The aim is to find the strain along [001] under uniaxial stress that brings the minimum direct gap of PtSnS4 (C2/m) to 1.327 eV, within 0.010 eV. We answer this with PBE+D3(BJ) in GPAW 26.7.0. The available settings are limited to -1.5, 0, +1.5 and +3 %.

We start at +3 % and obtain 1.226 eV.

Since the first run starts from the edge of the range and gives too low a value, the search can only move one way. The run with 0 % follows and gives 1.414 eV.

A linear estimate from the last two runs places the target near +1.4 %. We run the closest available setting, +1.5 %, and obtain 1.328 eV.

This lies within the tolerance of the target, and the search ends here.